## Search over pressure for the lattice parameter b of MgHf2O5 (Cmcm)

Sought: the pressure that gives MgHf2O5 (Cmcm) a lattice parameter b of 10.1230 Å ± 0.0060 Å. Method: PBEsol. Program: VASP. Calculations are available only at 0, 2.5, 5 and 7.5 GPa.

The search begins at 2.5 GPa with a result of 10.2110 Å. The result is too high. The next setting, 5 GPa, was taken on the side indicated by the fact that pressure usually shortens the lattice parameters. It gave 10.1684 Å. A straight line through the last two runs reaches the target at about 7.7 GPa. The nearest available setting is 7.5 GPa, which gives 10.1269 Å. The deviation from the target 10.1230 Å is within the tolerance, so the search stops here.

Complete list of runs, in order of execution:

| pressure (GPa) | b (Å) |
|---|---|
| 2.5 | 10.2110 |
| 5 | 10.1684 |
| 7.5 | 10.1269 |